We want the density of states near the Fermi level of HfWSiC (R3m) to come to 0.227 states/eV per atom, within 0.010 states/eV per atom, and ask which biaxial strain in the (0001) plane achieves this. The answer comes from WC calculations in SIESTA. Before these calculations, the structures were relaxed with a different method, r2SCAN. The choice is restricted to -1.6, -0.8, 0, +0.8 and +1.6 %, since these are the only settings at which a run can be made.

Starting at +0.8 %, we find 0.260 states/eV per atom. We are above the target, and one run cannot show the way. A second run, at -0.8 %, gives 0.365 states/eV per atom. The last two points, joined by a straight line, reach the target at about +1.30 %. At +1.6 %, the nearest setting, the result is 0.223 states/eV per atom. This result lies within the tolerance, which completes the search.